Among 9 crystals that contain aluminium, a crystal with a longitudinal speed of sound of 4.067 km/s, within 0.200 km/s, is sought. The candidates are calculated individually with PBEsol in GPAW.

Values of the volume per atom, known from earlier calculations, are listed for all candidates below.

| candidate | structure | volume per atom (Å³) |
|---|---|---|
| ScAl3 | Cu3Au type | 16.92 |
| Al3SbAs2 | P3m1 | 24.94 |
| AlInS2 | Pmn2_1 | 21.52 |
| AlGaAg2Te4 | I-4 | 29.77 |
| Al4SeC2S | I-4 | 15.86 |
| NbAlPb2O6 | Fm-3m | 11.97 |
| YAlN2 | P3m1 | 14.02 |
| Al3Ir | Cu3Au type | 14.25 |
| AlPd | CsCl type | 14.13 |

In earlier results for crystals that contain aluminium, the volume per atom and the longitudinal speed of sound mostly move in opposite directions, so that a larger volume per atom tends to accompany a lower longitudinal speed of sound. This informs the choice of candidate.

Calculation begins with NbAlPb2O6, which gives 5.981 km/s.

Since the value exceeds the target, the next candidate has a larger volume per atom. This is AlInS2 (21.52 Å³), which yields 3.969 km/s.

This candidate satisfies the target within the tolerance, which completes the search after two runs.